The question is this. At what strain along [001] under uniaxial stress does the mean nearest-neighbour distance of Si14GeSn (P-42m) reach 2.378 Å, within 0.001 Å? We answer it with PBEsol calculations in VASP. Bear in mind that the runs are limited to 0, +1.5, +3 and +4.5 %.

To begin, we take 0 %. This yields 2.375 Å. The result so far is too low. Physics gives a guide here: stretching a crystal usually moves its atoms apart. Following it, we choose +1.5 % and obtain 2.380 Å. We stop here with no setting found. Between the neighbours 0 % and +1.5 %, the results straddle 2.378 Å. Neither is within the tolerance. +1.5 % is nearest, giving 2.380 Å. A straight line through both results hits the target at around +0.9 %.